**Searching crystals that contain barium for a target volume per atom**

Using VASP at the LDA level, I search 12 crystals that contain barium for a volume per atom of 15.2 Å³, with a tolerance of 0.5 Å³, calculating one candidate at a time. For guidance, the table below gives the known mean atomic mass of each candidate.

| candidate | structure | mean atomic mass (u) |
|---|---|---|
| Ba2FeI6 | Fm-3m | 121.3 |
| BaSrHfSnO6 | P4/mmm | 61.8 |
| Ba2ZnWO6 | Fm-3m | 62.0 |
| BaSr2Sn3O9 | P-3m1 | 54.2 |
| Ba2AgAuAs2 | P-6m2 | 121.6 |
| Ba2NbBiO6 | Fm-3m | 67.3 |
| BaGaO2F | P4/mmm | 51.6 |
| Ba2LaAl3O9 | P-3m1 | 42.6 |
| BaAgTeF | P4/nmm | 97.9 |
| Ba2TaSbO6 | Fm-3m | 67.3 |
| Ba2ScGaO4F2 | I4/mmm | 49.1 |
| Ba2TiSnO6 | Pmm2 | 53.7 |

Among crystals that contain barium, a higher mean atomic mass has mostly gone with a larger volume per atom in earlier results, and I rely on this to choose among the candidates.

The first candidate is Ba2ScGaO4F2, for which I obtain 13.0 Å³. The value lies below the target, so I select BaSrHfSnO6, with a higher mean atomic mass of 61.8 u. I find 13.5 Å³. From a linear estimate based on the last two results, I expect the target near a mean atomic mass of 105.0 u. The nearest remaining candidate is BaAgTeF, at 97.9 u, which yields 22.9 Å³. Since the value is too high, the next candidate should have a lower mean atomic mass. I take Ba2NbBiO6 (67.3 u), which yields 15.4 Å³. This crystal is the one sought, as its value is close enough to 15.2 Å³ to meet the tolerance.